To find out at which strain along [010] under uniaxial stress the density of TaCoRhRu (Pmmm) equals 13.78 g/cm³ to within 0.01 g/cm³, a series of PBEsol calculations was run in VASP. Only the settings -3, -1.5, 0, +1.5 and +3 % were available for the runs.

A first run was made at 0 % and gave 13.72 g/cm³. Physics gives a clear hint here: stretching a crystal usually lowers its density. With the value too low, the next setting to try was -3 %, and it produced 13.84 g/cm³. A straight line through the last two runs reaches the target at about -1.5 %, so the next run was made at the nearest available setting, -1.5 %, which gives 13.78 g/cm³. This is close enough to the target of 13.78 g/cm³, so the search ended after three runs.